The question is which biaxial strain in the (0001) plane brings the mean nearest-neighbour distance of Si8Ge5C (R3m) to 2.2844 Å, within 0.0020 Å. Calculations with r2SCAN in VASP 6.6.1 answer it. The available settings are -3, -2, -1 and 0 %. No others can be run.

Starting at 0 % yields 2.2946 Å. So far the result is too high. Since stretching a crystal usually moves its atoms apart, the next setting is −2 %. It gave 2.2714 Å. Fitting a straight line to the last two points puts the target at about −0.9 %. The run at −1 %, the nearest option, gives 2.2836 Å. The result lies within the tolerance. No further runs are needed.